### In-plane stress of TiPdSi2 (Pmc2_1) as a function of biaxial strain in the (100) plane

At what biaxial strain in the (100) plane is the in-plane stress of TiPdSi2 (Pmc2_1) equal to 1.4 GPa, within 0.2 GPa? PBEsol calculations in GPAW give the answer. The search is limited to -1, -0.5, +0.5 and +1 %, as runs at other settings are not possible.

A run at −0.5 % yields −0.8 GPa. So far the result is too low. Because more stretching needs more tensile stress, the search moves to +1 %, which gives 1.5 GPa. This meets the target of 1.4 GPa within the tolerance, and the search ends after two runs.